### Finding the pressure that gives Ca5Ga2As6 (Pbam) a chosen density

Our aim is a density of 4.352 g/cm³ for Ca5Ga2As6 (Pbam), within 0.007 g/cm³, by choosing the pressure. We find the right setting through r2SCAN calculations done with VASP. We are restricted here to a fixed set of settings, namely 0, 0.5, 1 and 2 GPa.

We start with 0 GPa and obtain 4.205 g/cm³.

The result is too low. Physics helps with the next choice here: pressure raises the density. Following this, we move to 0.5 GPa, which gives 4.244 g/cm³.

If we draw a straight line through the last two results, it meets the target near 1.88 GPa. We therefore run at 2 GPa, the closest available setting, and obtain 4.353 g/cm³.

The result is within the tolerance of the target value, so no further runs are needed. In total the search took three runs.